We ask at which strain along [110] under uniaxial stress the uniaxial stress of BaCaTi2O6 (P4/mmm) reaches −3.10 GPa, within 0.30 GPa, and answer with r2SCAN calculations in VASP. Here the calculation accepts only a few settings, namely -1, -0.5, +0.5 and +1 %.

Our first setting is +0.5 %. It gives 1.49 GPa. The last value is too high, and more stretching needs more tensile stress. So we step to −0.5 %, where the calculation returns −1.50 GPa. A straight line through the last two runs reaches the target at about −1.04 %. The nearest available setting is −1 %, which gives −3.04 GPa. With this value inside the tolerance, the search is complete after three runs.